The question here is which of 11 films with (001) faces that contain silicon has a work function of 4.81 eV, within 0.04 eV. We calculate the work function one candidate at a time, with PBEsol in Quantum ESPRESSO. Earlier calculations give the mean nearest-neighbour distance of all candidates, collected in the following table.

| candidate | crystal structure | film | mean nearest-neighbour distance (Å) |
|---|---|---|---|
| RuSi(001) | P2_13 | 7.0 Å | 2.4107 |
| HfMoSi(001) | Pnma | 4.1 Å | 2.5690 |
| Ta2WSi6(001) | C222 | 6.5 Å | 2.5607 |
| TiSi2(001) | Fddd | 4.2 Å | 2.4701 |
| NiSi(001) | Pmmn | 18.7 Å | 2.3296 |
| CoSi(001) | P2_13 | 13.2 Å | 2.2902 |
| TiNi2Si3(001) | – | 8 Å, Ti at the surface | 2.3220 |
| SrSi2(001) | P4_332 | 4.9 Å | 2.6016 |
| ScSi(001) | Cmcm | 7.3 Å | 2.5506 |
| Si13Pb2(001) | – | 10 Å, Pb at the surface | 2.4889 |
| NbV2Si6(001) | C222 | 6.4 Å | 2.5018 |

Earlier results for films with (001) faces that contain silicon show that those with a larger mean nearest-neighbour distance mostly have a smaller work function. This guides which candidate to try next.

To begin, we calculate Ta2WSi6(001) and obtain 4.13 eV. That is too low, so we move to a crystal with a smaller mean nearest-neighbour distance: RuSi(001), at 2.4107 Å. It gives 4.80 eV. The result lies within the tolerance, which makes this crystal the answer.